## Screening crystals that contain oxygen by their maximum zone-centre phonon frequency without LO shift

The task is to find, among 12 crystals that contain oxygen, a crystal with a maximum zone-centre phonon frequency without LO shift of 392.42 cm⁻¹, give or take 10.00 cm⁻¹. Calculations with PBE+D3(BJ), carried out in the unnamed plane-wave code, are made for one candidate after another.

The mean nearest-neighbour distance of every candidate is already known from earlier calculations, as the following table shows.

<table>
<tr><th>candidate</th><th>mean nearest-neighbour distance (Å)</th></tr>
<tr><td>CrMoSO5 (Pm)</td><td>1.723</td></tr>
<tr><td>Al2O3 (R-3)</td><td>1.853</td></tr>
<tr><td>LiAsO2 (P3m1)</td><td>1.930</td></tr>
<tr><td>Bi2SCl2O (P-4m2)</td><td>2.775</td></tr>
<tr><td>PbO (P4/nmm)</td><td>2.341</td></tr>
<tr><td>LaBiTe2O (P4/nmm)</td><td>2.731</td></tr>
<tr><td>WMoO4 (P-6m2)</td><td>2.039</td></tr>
<tr><td>LuBiS2O (P4/nmm)</td><td>2.450</td></tr>
<tr><td>WO2 (P6_3/mmc)</td><td>2.045</td></tr>
<tr><td>WMoO4 (Cm)</td><td>2.029</td></tr>
<tr><td>Bi4S3O3 (C2)</td><td>2.373</td></tr>
<tr><td>GaCuO2 (P4mm)</td><td>1.993</td></tr>
</table>

For crystals that contain oxygen, earlier results suggest that the mean nearest-neighbour distance and the maximum zone-centre phonon frequency without LO shift tend to move in opposite directions: a larger mean nearest-neighbour distance mostly comes with a lower maximum zone-centre phonon frequency without LO shift. This guides the choice of candidates. For the first candidate, GaCuO2, the maximum zone-centre phonon frequency without LO shift is found to be 512.13 cm⁻¹. Because the last value is too high, the next candidate should have a larger mean nearest-neighbour distance. PbO, at 2.341 Å, is chosen and yields 395.37 cm⁻¹. Because this result meets the target of 392.42 cm⁻¹ within the tolerance, this crystal is the one the search was after.